**Finding the pressure at which Ru (hcp) reaches a target lattice parameter a**

Here the task is to tune the pressure until the lattice parameter a of Ru (hcp) is 2.686 Å, within 0.001 Å. The runs are done with PBEsol in CP2K 2026.2. Keep in mind that runs exist for 0, 1.5, 3 and 4.5 GPa only.

Starting at 1.5 GPa, we obtain 2.690 Å. The current value is too high. We know that pressure usually shortens the lattice parameters. That points to 3 GPa as the next setting, and it gives 2.686 Å. We are within the tolerance now, so the search stops here after two runs.